**Control of the mean nearest-neighbour distance of InSnBiTe4 (single layer) by the biaxial strain in its plane**

Which biaxial strain in its plane gives InSnBiTe4 (single layer) a mean nearest-neighbour distance of 3.0768 Å, within 0.0010 Å? Runs with PBE in VASP settle the question. Calculations are available only at the following settings: -0.75, 0, +0.75 and +1.5 %.

The run at -0.75 % comes first and gives 3.0629 Å. The result is too low, and because stretching a crystal usually moves its atoms apart, the next setting is +0.75 %. It yields 3.0762 Å. The target of 3.0768 Å is thus met within the tolerance, and the search stops here.